Here is a search problem. Which of these 9 films with (110) faces has an electron affinity of 0.56 eV to within 0.10 eV? We answer it with GPAW 26.7.0 at the r2SCAN level, one candidate after another. Keep in mind that the geometries come from an earlier relaxation with PBEsol. For each candidate, the band gap is known from earlier calculations and is shown in the table.

```json
[
  {"candidate": "PbTe(110)", "crystal structure": "rock salt", "film": "9.1 Å", "band gap (eV)": 1.07},
  {"candidate": "YScN2(110)", "crystal structure": "P4/mmm", "film": "11.7 Å", "band gap (eV)": 0.39},
  {"candidate": "CsCl(110)", "crystal structure": "CsCl type", "film": "5.7 Å", "band gap (eV)": 5.22},
  {"candidate": "LuNbO4(110)", "crystal structure": "I4_1/amd", "film": "7.6 Å", "band gap (eV)": 4.09},
  {"candidate": "TlCuSe2(110)", "crystal structure": "I-42d", "film": "6.2 Å", "band gap (eV)": 0.36},
  {"candidate": "GaBi(110)", "crystal structure": "–", "film": "9 Å, Bi at the surface", "band gap (eV)": 0.28},
  {"candidate": "RbBr(110)", "crystal structure": "rock salt", "film": "14.5 Å", "band gap (eV)": 4.52},
  {"candidate": "GaP(110)", "crystal structure": "zinc blende", "film": "7.7 Å", "band gap (eV)": 1.49},
  {"candidate": "TiC(110)", "crystal structure": "zinc blende", "film": "6.7 Å", "band gap (eV)": 0.52}
]
```

This trend holds for films with (110) faces in earlier results: a larger band gap mostly comes with a smaller electron affinity. It helps us decide which candidate to try. We start with LuNbO4(110), which gives 3.63 eV. Too high a result points to a larger band gap, and CsCl(110), at 5.22 eV, is calculated next, yielding 0.53 eV. This crystal fits the target, and the search is done.